### Looking through crystals that contain molybdenum to match a required maximum atomic spin moment

Among 11 crystals that contain molybdenum, the aim was to find one with a maximum atomic spin moment of 0.4 μB, within 0.1 μB. Each candidate was calculated separately with PBE in CP2K 2026.2. The atomic positions and cell shapes came from an earlier relaxation with PBEsol.

Earlier calculations had given the density of states near the Fermi level for each candidate, as shown in the following table.

```
candidate         DOS within 0.2 eV of the Fermi level (states/eV per atom)
BaMoB2O6 (R-3)                                                        0.774
MoO2 (I4_1/amd)                                                       1.184
CoAgMo6 (Pm-3)                                                        1.244
Co6WMo (P-6m2)                                                        0.690
FeMo2B2 (P4/mbm)                                                      0.500
Co4WMo (F-43m)                                                        1.508
RhMoS2O2 (Cmmm)                                                       0.724
CrMoN2 (P-6m2)                                                        0.608
Zr2VMo2N5 (R3m)                                                       0.495
CrMoN2 (P3m1)                                                         0.581
Mn3MoGe4 (R3)                                                         0.547
```

Earlier results showed a trend for crystals that contain molybdenum: those with a higher density of states near the Fermi level mostly had a smaller maximum atomic spin moment. This guided which candidate was tried.

The search began with RhMoS2O2. Its maximum atomic spin moment came out as 0.0 μB.

The value was too low. The next candidate therefore had a lower density of states near the Fermi level: CrMoN2 (P3m1), with 0.581 states/eV per atom, which gave 2.0 μB.

A linear estimate based on the last two results gave a density of states near the Fermi level of about 0.695 states/eV per atom. The closest remaining candidate, Co6WMo at 0.690 states/eV per atom, gave 0.3 μB.

Since this was close enough to 0.4 μB, this crystal was the one looked for and the search ended after three runs.